We want the isotropic strain at which CuI (zinc blende) has a pressure of 5.14 GPa, to within 0.20 GPa. The runs use r2SCAN in the unnamed code. The available settings are -3, -2.5, -2, -1.5, -1 and −0.5 %. There are no runs at any other setting.

First run, at −1 %: 1.43 GPa. Current value: too low. The physics says that compressing the lattice raises the pressure, so the next setting is −1.5 %, and it yields 2.23 GPa.

Draw a straight line through the last two points: it hits the target near −3.32 %. We take −3 %, the closest setting, and get 5.07 GPa. At −3 % the result is 5.07 GPa, within the tolerance. Done after three runs.